# Which of the crystals that contain aluminium has the wanted minimum direct gap

Target: a minimum direct gap of 0.933 eV, within 0.060 eV. Candidates: 8 crystals that contain aluminium. Each is calculated in turn with r2SCAN, using VASP 6.6.1. Structures had been relaxed with PBEsol before these calculations. Already known for every candidate is its mean atomic mass:

```
candidate    structure  mean atomic mass (u)
InAlN2           I-42d                    42
Al4GaSb5            Cm                    79
Al5GaAg6O12      P-31m                    43
Al4Ga4SbP7          Pm                    45
AlBAs2           P-4m2                    47
ScAlCu2O4         C2/m                    33
Y6ScAlN8          C2/m                    45
ScAl2BiO6       P4/mmm                    40
```

For crystals that contain aluminium, a higher mean atomic mass has mostly gone with a smaller minimum direct gap in earlier results, and the choice follows this.

The search starts with ScAlCu2O4, which gives 2.405 eV.

To lower the result, the next crystal has a higher mean atomic mass: AlBAs2, 47 u, giving 0.975 eV.

This is the crystal sought, and the search stops here after two runs.